The pressure at which Ba3Ti2SnO9 (Cmmm) reaches a desired lattice parameter b

We look for the pressure that brings the lattice parameter b of Ba3Ti2SnO9 (Cmmm) to 17.0762 Å, within 0.0200 Å, using rigid-ion Morse calculations in LAMMPS. We can compute the crystal only at 0, 2.5, 5 and 10 GPa.

A first calculation at 0 GPa yields 17.1116 Å. So far the result is too high, and physics points the way: pressure usually shortens the lattice parameters. The search therefore tries 5 GPa and obtains 16.9478 Å.

Since the runs at 0 GPa and 5 GPa bracket the target, the next one goes to 2.5 GPa, which yields 17.0268 Å. The target of 17.0762 Å lies between the results for 0 GPa and 2.5 GPa, two neighbouring settings, yet neither result falls within the tolerance. The closer one is 0 GPa, with 17.1116 Å. A straight line between the two results reaches the target at about 1.0 GPa.